**A band gap target and a screen of crystals that contain aluminium**

The question is which of 11 crystals that contain aluminium has a band gap of 3.8 eV, within 0.1 eV. The band gap is calculated with PBE in Quantum ESPRESSO 7.5, one candidate at a time.

The mean atomic mass is already known for every candidate, as listed below.

| candidate | structure | mean atomic mass (u) |
|---|---|---|
| Al3SbP2 | P3m1 | 44.11 |
| Mg2Al3GaO8 | C2/m | 23.38 |
| Ti6AlInN2 | P4/mmm | 45.70 |
| NbAlC2 | R-3m | 35.98 |
| Al2PN | Pmc2_1 | 24.74 |
| Sc4AlInN6 | Pmmn | 33.81 |
| LaY3Al8 | I-42d | 51.79 |
| Al4Ni3Pt | R3 | 59.89 |
| Al7As4P3 | C2 | 41.53 |
| Al2SbP | P3m1 | 51.67 |
| Al2Ga2BiAs3 | Pm | 78.39 |

Earlier results for crystals that contain aluminium show that those with a higher mean atomic mass mostly have a smaller band gap, which helps guide the choice. For Ti6AlInN2, the first candidate, the calculation gives 0.0 eV. To bring the value up, Al2PN is next, as its mean atomic mass is lower (24.74 u). The result is 0.6 eV. With the last result too low, Mg2Al3GaO8 follows (mean atomic mass 23.38 u, which is lower), and it gives 3.8 eV. With 3.8 eV, Mg2Al3GaO8 is within range of 3.8 eV. In total it took three runs.